# A crystal with the wanted electron affinity among single layers

The question is which of 10 single layers has an electron affinity of 3.0 eV, within 0.1 eV. I calculate the electron affinity with r2SCAN+D4 in the unnamed code, one candidate at a time.

We already have the band gap for every candidate from earlier calculations. They are:

\begin{tabular}{lr}
\hline
candidate & band gap (eV) \\
\hline
Cu2SO4 & 2.41 \\
MgCdI4 & 2.81 \\
AlCl3 & 6.31 \\
AlIn5TeSe3S2 & 1.92 \\
GaN & 2.77 \\
AlN & 3.47 \\
GaSe & 2.57 \\
Bi5SbTe9 & 1.13 \\
BN & 5.23 \\
Sb2Te3 & 0.93 \\
\hline
\end{tabular}

For single layers, earlier results show the electron affinity mostly falling as the band gap rises. I use this to pick the next candidate.

For GaN, the first candidate, the electron affinity comes out at 2.8 eV. Since the result lies below the target, I pick Cu2SO4, whose band gap is smaller at 2.41 eV. It gives 3.0 eV. This meets the target 3.0 eV within the tolerance, and the search ends with this crystal.